# Finding the strain along [0001] under uniaxial stress that gives In6SbAs5 (P3m1) the wanted volume per atom

For In6SbAs5 (P3m1), I'm looking for the strain along [0001] under uniaxial stress that gives a volume per atom of 28.99 Å³ ± 0.02 Å³, using r2SCAN in GPAW. Calculations were possible at -3, -2, -1 and 0 %, and at no other settings.

Run 1 at 0 % comes out at 29.44 Å³. Stretching a crystal usually gives it more volume. Given that the value is too high, -2 % is the sensible next setting, and it gives 29.13 Å³. Drawing a straight line through the last two results puts the target near -2.9 %. I ran the nearest setting, -3 %, and got 28.98 Å³. This one is inside the tolerance, and the search ends with three runs.